Finding the thickness of a film with (110) faces that gives MgZnO2 (P4/mmm) a desired electron affinity

For MgZnO2 (P4/mmm), the thickness of a film with (110) faces is sought at which its electron affinity comes to 3.40 eV, within 0.01 eV, by means of PBEsol calculations performed with VASP. Calculations are available only at 4.2, 6.4, 8.5 and 10.6 Å, so the answer can be given only in terms of these settings.

The first setting tried is 8.5 Å, which gives 3.32 eV. The value lies below the target, but one run alone cannot show which way to go, and a second run at 10.6 Å therefore follows. It gives 3.30 eV. Turning back, since the last step went the wrong way, the next run at 4.2 Å gives 3.39 eV. No further calculation is required, as this result already lies within the tolerance.